# Matching a required effective hole mass within a set of crystals of three elements

Calculations with RPBE+D3 in GPAW 26.7.0 were run one candidate at a time to find which of 8 crystals of three elements gives an effective hole mass of 0.302 mₑ within 0.060 mₑ. All calculations used structures previously relaxed at the PBE+D3(BJ) level. The table below records the minimum direct gap of each candidate, as obtained in earlier calculations.

| candidate | structure | minimum direct gap (eV) |
|---|---|---|
| CuAuBr2 | P-4m2 | 0.41 |
| Al8Se5S3 | P3m1 | 2.43 |
| AlGa5N6 | P-6m2 | 1.93 |
| GaInSe2 | C2/m | 0.91 |
| In4Se3S | Pmn2_1 | 0.60 |
| Ga8SeS7 | P3m1 | 1.66 |
| Ga8Se5S3 | P3m1 | 1.16 |
| SiPbCl6 | C2 | 3.73 |

Among crystals of three elements, earlier data showed minimum direct gap and effective hole mass mostly rising together: a larger minimum direct gap usually meant a larger effective hole mass. Candidates were picked accordingly.

1. The initial candidate, Ga8SeS7, yielded an effective hole mass of 0.415 mₑ.
2. The value was above the target. Ga8Se5S3 followed, with a smaller minimum direct gap of 1.16 eV, and yielded 0.313 mₑ.

This crystal matched the requirement, and the search ended after two runs.